How the strain along [0001] under uniaxial stress sets the uniaxial stress of Ga5Sb3As2 (R3m)

Using VASP 6.6.1 with PBE, we search for the strain along [0001] under uniaxial stress at which the uniaxial stress of Ga5Sb3As2 (R3m) comes to -1.412 GPa within 0.300 GPa. Runs are only possible at the following settings: -3, -1.5, +1.5 and +3 %.

At +1.5 %, the starting point, the result is 1.395 GPa.

It is well established that more stretching needs more tensile stress. With the current value too high, the sensible next choice is -3 %, and it yields -2.891 GPa.

From a linear estimate based on the last two runs, the target lies at about -1.4 %. Running at -1.5 %, the nearest available setting, yields -1.427 GPa.

That is within the tolerance, so the search stops here.